Using PBE0 in VASP 6.6.1, we look for a crystal with a band gap of 2.26 eV, within 0.20 eV, among 16 crystals that contain indium. The candidates are calculated one by one. All calculations start from structures relaxed beforehand with r2SCAN.

Each candidate comes with a known mean atomic mass, shown in this table.

| candidate | mean atomic mass (u) |
|---|---|
| ScInSi2O7 (C2) | 29.8 |
| In3As2P (C222) | 87.5 |
| AlGa2InSb4 (P3m1) | 96.0 |
| In3AsP2 (Pmm2) | 80.2 |
| Y2Sc3InN6 (C2/m) | 42.6 |
| AlGaIn4Sb6 (Cm) | 107.2 |
| Sc3Al2InN6 (P-1) | 32.3 |
| GaIn5N6 (P31m) | 60.7 |
| AlIn5P6 (Cm) | 65.6 |
| AlGaIn3As3P2 (Cm) | 72.8 |
| ScAl4Ga2InP8 (Pm) | 40.9 |
| Y2ScInN4 (I-4m2) | 49.2 |
| GaIn3Cd2S8 (C2) | 64.0 |
| YSc2InN4 (Cmmm) | 43.7 |
| Al2Ga6In4Sb9As3 (Cm) | 93.8 |
| Y3InO6 (Pc) | 47.8 |

Earlier results tell us something useful here: among crystals that contain indium, the band gap is mostly smaller when the mean atomic mass is higher. The choice of candidates follows this trend.

1. Starting with Y2ScInN4, we get a band gap of 2.48 eV.
2. We need a lower result, which points to a higher mean atomic mass. GaIn3Cd2S8, with 64.0 u, gives 2.72 eV.
3. This goes against the rule of thumb: GaIn3Cd2S8 takes us further from the target. Clearly the mean atomic mass is not the only factor, and the search goes on. Since we are above the target, we move to a higher mean atomic mass and try AlIn5P6, with a mean atomic mass of 65.6 u. This gives 2.36 eV.

This is within the tolerance, so this crystal is the one we were looking for.